Among 11 crystals that contain aluminium, the aim is one with a minimum direct gap of 4.543 eV, within 0.100 eV. Candidates are calculated one after another with revPBE in GPAW. Structure relaxation was done earlier, with r2SCAN. Below is the mean atomic mass of each candidate, which is already known.

```
candidate   structure  mean atomic mass (u)
AlGaIn2As4         Cm                    78
Hf2TaAlO8         I-4                    58
Al3As2P         I-4m2                    44
AlIn2P3          Imm2                    58
Al4AsP3            Cm                    34
GaAlAs2           R3m                    62
Al2BN3           P3m1                    18
ScAlCu2O4        C2/m                    33
Al4InSb5           Cm                    83
AlIn2As3         Imm2                    80
AlIn2N3          Imm2                    50
```

Earlier results for crystals that contain aluminium show that those with a higher mean atomic mass mostly have a smaller minimum direct gap. I used this to choose the candidates. The first candidate is ScAlCu2O4, with a minimum direct gap of 2.066 eV. Since the value is too low, the next choice is Al2BN3, whose mean atomic mass is lower at 18 u. The result is 4.545 eV. This is the crystal in question. The search is finished after two runs.